Which thickness of a film with (110) faces gives InN (zinc blende) the band gap we want

We want the thickness of a film with (110) faces at which InN (zinc blende) has a band gap of 0.46 eV, give or take 0.04 eV. I used PBEsol in Quantum ESPRESSO to find it. The settings available to me are 3.5, 7, 10.6 and 14.1 Å, and nothing in between.

Starting at 3.5 Å, I got 1.20 eV. Since the first run already used a setting at the end of the range, there was nowhere to go but back. Its value had been too high. I moved to 7 Å. That run gives 0.66 eV. The last step helped, but not enough. 10.6 Å, further along, gives 0.44 eV. This is close enough to 0.46 eV. The search ends after three runs.

Here are all the runs, in the order I made them.

```
thickness (Å)	band gap (eV)
3.5	1.20
7	0.66
10.6	0.44
```